Calculations with vdW-DF2 in SIESTA tell us at which share of Te replaced by S the density of states near the Fermi level of PtTeSe (P3m1) equals 0.298 states/eV per atom within 0.004 states/eV per atom. Before these calculations, the crystal structures were relaxed with PBE+D3(BJ). The available runs use 0, 25, 50, 75 and 100 %, and nothing lies in between.

We start at 50 % and obtain 0.268 states/eV per atom. Too low, and with only one run we cannot yet choose a direction. At 75 %, the second run yields 0.222 states/eV per atom. A straight line through the last two runs reaches the target at about 34 %. The nearest available setting is 25 %, and it gives 0.299 states/eV per atom. This meets the target of 0.298 states/eV per atom within the tolerance, after three runs in total.